This memo records a search among 10 crystals that contain bromine for a maximum zone-centre phonon frequency without LO shift of 363.8 cm⁻¹ within 9.0 cm⁻¹, calculating one candidate at a time with PET-OMat-S in UPET. Each candidate's mean atomic mass is available in advance, as listed:

| candidate | mean atomic mass (u) |
|---|---|
| Sr10As5Br4Cl (R-3m) | 80.3 |
| CsPbBr3 (Pnma) | 116.0 |
| Ba2PBr (R-3m) | 96.4 |
| MnTl2CoBr6 (P-3m1) | 100.2 |
| Rb4CuPBr3 (P-6m2) | 75.1 |
| Fe2AsBr (R-3m) | 66.6 |
| Au3BrCl2 (Immm) | 123.6 |
| K2PtI3Br (Amm2) | 104.8 |
| Li5BrCl4 (I4/mmm) | 25.6 |
| KHgBr3 (R3c) | 95.9 |

The choice of candidate follows a trend seen in earlier results for crystals that contain bromine. There, a higher mean atomic mass mostly comes with a lower maximum zone-centre phonon frequency without LO shift.

The search starts with Ba2PBr, which gives 209.6 cm⁻¹.

The last value is too low. Moving to a lower mean atomic mass, the next candidate is Fe2AsBr, with 66.6 u. It gives 286.8 cm⁻¹.

By a linear estimate from the last two results, the target lies at a mean atomic mass near 36.9 u. Li5BrCl4, at 25.6 u, is the closest remaining candidate and gives 358.2 cm⁻¹.

This crystal meets the target of 363.8 cm⁻¹ within tolerance. The search ends after three runs.